Screening crystals that contain tin for a crystal with a given maximum zone-centre phonon frequency without LO shift

We search among 12 crystals that contain tin for a crystal with a maximum zone-centre phonon frequency without LO shift of 147.70 cm⁻¹, within 20.00 cm⁻¹. We calculate the maximum zone-centre phonon frequency without LO shift for one candidate at a time with LDA in SIESTA. The candidates and their known mean atomic mass are as follows.

| candidate | structure | mean atomic mass (u) |
|---|---|---|
| SnPbSbCl | Amm2 | 120.78 |
| PtSnS4 | C2/m | 73.67 |
| MgSn3O4 | Pmm2 | 55.55 |
| CuAuPd4Sn2 | Pmmm | 115.45 |
| TiSnSe2S2 | P2/m | 64.77 |
| SnS | R3m | 75.38 |
| Ba2ZrSnO6 | P4/mmm | 58.06 |
| CdAu3Sn | P3m1 | 164.41 |
| PtSnSe2S2 | P2/m | 89.31 |
| MgSnPb | Fmmm | 116.74 |
| AgSn2As2 | R-3m | 99.03 |
| Si2GeSn | R3m | 61.88 |

The choice of candidates follows a trend seen in earlier results for crystals that contain tin. In these, a higher mean atomic mass usually comes with a lower maximum zone-centre phonon frequency without LO shift.

The search begins with PtSnS4, which yields 338.83 cm⁻¹. Since the result is too high, the next candidate has a higher mean atomic mass. AgSn2As2 (99.03 u) gives 166.59 cm⁻¹. This makes it the crystal sought, and the search stops here.